Finding the right biaxial strain in the (11-20) plane for a chosen density in B2PN (P3m1)

The task is to find the biaxial strain in the (11-20) plane at which B2PN (P3m1) has a density of 3.269 g/cm³, within 0.010 g/cm³, using LDA calculations in CP2K. Here the choice is restricted: a run can be set up at -1, 0, +1 and +2 %, but nowhere else.

The search opens at 0 %, with a result of 3.249 g/cm³.

The result so far is too low, and physics points the way: stretching a crystal usually lowers its density. Moving accordingly to -1 % gives 3.304 g/cm³.

The two neighbouring settings -1 % and 0 % straddle the target of 3.269 g/cm³, but neither result is close enough to count. The smaller miss belongs to 0 %, with 3.249 g/cm³. Joining the two results with a straight line puts the target at about -0.4 %.